Which of the crystals with the rock-salt structure has the wanted effective hole mass?

I searched 9 crystals with the rock-salt structure for one with an effective hole mass of 1.044 mₑ, allowing 0.040 mₑ either way. The effective hole mass of each candidate came from a separate revTPSS calculation in VASP 6.6.1. From earlier calculations, the band gap of each candidate is already known:

```
candidate  band gap (eV)
NaH                 4.37
NaBr                4.47
BaO                 2.01
MgS                 3.04
NaI                 3.98
BaS                 2.25
NaCl                5.38
SrS                 2.52
RbBr                4.68
```

A helpful pattern from earlier work on crystals with the rock-salt structure is that those with a larger band gap mostly have a larger effective hole mass. We can use that to decide which candidate to try.

I started with RbBr, which gives 1.621 mₑ.

The result is above the target. I therefore moved to a crystal with a smaller band gap, namely MgS (3.04 eV), which gives 0.501 mₑ.

A linear estimate from the last two runs gives a band gap of roughly 3.84 eV. The nearest crystal still available is NaI (3.98 eV), with a result of 0.804 mₑ.

A straight line through the last two results puts the target at a band gap of about 4.72 eV. Of the crystals left, NaBr comes nearest (4.47 eV), and it gives 1.038 mₑ.

NaBr meets the target with 1.038 mₑ, after four runs.